The mean nearest-neighbour distance of Si3Ge5Sn2 (C2) is to reach 2.447 Å, within 0.010 Å, by a suitable choice of share of Si replaced by Pb. Calculations with PBEsol in the unnamed plane-wave code find it. Runs are possible only at 0, 33.3, 66.7 and 100 %.

We begin at 66.7 % and obtain 2.543 Å.

Too high. A single run does not tell the direction, so we try 100 % as well and get 2.679 Å.

A linear estimate gives about 43 %. The nearest setting that can be run is 33.3 %. It gives 2.483 Å.

Not far enough yet. The next run, further along at 0 %, gives 2.447 Å.

This matches 2.447 Å within the tolerance, which ends the search.